# Screening crystals with the cubic perovskite structure for a chosen band gap

Let's find a crystal among 10 crystals with the cubic perovskite structure whose band gap is 2.19 eV, within 0.10 eV. We run the unnamed code with r2SCAN+rVV10 on one candidate at a time. We don't have to calculate the mean atomic mass. It is already known for all candidates:

| candidate | mean atomic mass (u) |
|---|---|
| BaZrO3 | 55.3 |
| CsCdCl3 | 70.3 |
| SrZrO3 | 45.4 |
| CsSnI3 | 126.5 |
| KCdF3 | 41.7 |
| CsPbF3 | 79.4 |
| RbCaF3 | 36.5 |
| SrHfO3 | 62.8 |
| CsPbI3 | 144.2 |
| CsPbCl3 | 89.3 |

We can use a trend from earlier results: among crystals with the cubic perovskite structure, when the mean atomic mass goes up, the band gap mostly goes down. So when the band gap should be smaller, we pick a candidate whose mean atomic mass is higher.

The first candidate is BaZrO3, which gives 3.74 eV. The result exceeds the target, so a higher mean atomic mass is needed. CsPbCl3 has 89.3 u and gives 2.31 eV. Too high. CsSnI3, whose mean atomic mass is 126.5 u, is higher in mean atomic mass and gives 0.29 eV. Let's take stock after three runs. Going by the results so far and the rule we used to steer the search, the crystal we want should have a mean atomic mass between 89.3 u and 126.5 u. None of the candidates we haven't tried yet falls in that window, so the search ends here without a match. The closest we got was CsPbCl3, at 2.31 eV.